The aim is to find the biaxial strain in the (11-20) plane at which Al3P2N (P3m1) has a maximum zone-centre phonon frequency without LO shift of 678.2 cm⁻¹, to within 2.0 cm⁻¹. Calculations were performed with PBEsol using VASP 6.6.1. Calculations are available only at the following settings: -1.6, -0.8, 0, +0.8 and +1.6 %.

At 0 %, the initial calculation yields 666.7 cm⁻¹.

As the result falls short of the target and its dependence is not yet known, a further run is made at -0.8 %. It gives 677.2 cm⁻¹. With this result the target of 678.2 cm⁻¹ is met within the tolerance, and the search ends.